Task: determine the pressure for which the volume per atom of AlGaO3 (R-3) equals 9.343 Å³ to within 0.009 Å³, using PET-OMat-S calculations in UPET. Restrict the search to 0, 1.5, 3 and 4.5 GPa, since these are the only settings at which runs can be carried out.

Starting at 4.5 GPa, the calculation gives 9.221 Å³. So far the result is too low, and pressure lowers the volume per atom. This points to 3 GPa, where we obtain 9.282 Å³. A linear estimate from the last two runs puts the target near 1.5 GPa. We take the closest setting, 1.5 GPa, and obtain 9.345 Å³. The result agrees with the target of 9.343 Å³ within the tolerance, so no further runs are needed.